A search over biaxial strain in the (0001) plane for a target minimum direct gap in In2SeS (P-6m2)

Aim of this experiment: find the biaxial strain in the (0001) plane that brings the minimum direct gap of In2SeS (P-6m2) to 1.332 eV (tolerance 0.030 eV). Method: HSE06, as implemented in VASP 6.6.1. Before these calculations, all structures were relaxed with PBE+D3(BJ). Keep in mind that calculations are possible at 0, +1, +2 and +3 % and at no other settings.

Run 1 is made at +3 %. Result: 0.784 eV. Because the opening run was made at an extreme setting and already gave a value that is too low, the search can only move in one direction. We continue with +2 %, which yields 0.971 eV. Drawing a straight line through the last two results, we expect the target near +0.1 %. The closest setting we can use is 0 %. It gives 1.350 eV. Since this value is within the tolerance, we stop here, after three runs.